Among 11 crystals of 5 elements, we are looking for an effective hole mass of 0.36 mₑ, within 0.04 mₑ, calculating one candidate after another with PBEsol in GPAW. For each candidate, the band gap is known from calculations done before. The values are:

```
candidate            band gap (eV)
AlGaCu2Te2Se2 (C2)           0.420
Ba4Y2ScInSe10 (Cm)           1.343
GaAg2BSe2S2 (C2)             1.090
YScAl2In2N6 (P3m1)           1.403
Ba2AlGaSi2H2 (Cm)            0.471
Na6AsPSe4S4 (P1)             0.962
Na8Tl2Br2Cl7F (Pm)           3.066
CsKAgBiI6 (F-43m)            0.581
CsRbAgSbCl6 (F-43m)          1.084
RbKY2Cd2As4 (Cm)             0.718
LaYTaNbO8 (C2)               3.680
```

Earlier results for crystals of 5 elements show that those with a larger band gap mostly have a larger effective hole mass. We use this to guide the choice.

First up is GaAg2BSe2S2, with an effective hole mass of 0.68 mₑ.

Too high. Going to a smaller band gap, we tried AlGaCu2Te2Se2 (0.420 eV) and got 0.17 mₑ.

A linear estimate from the last two results points to a band gap near 0.670 eV. The nearest remaining candidate is RbKY2Cd2As4 (0.718 eV), which gives 0.38 mₑ.

This is the one we were looking for, found after three runs.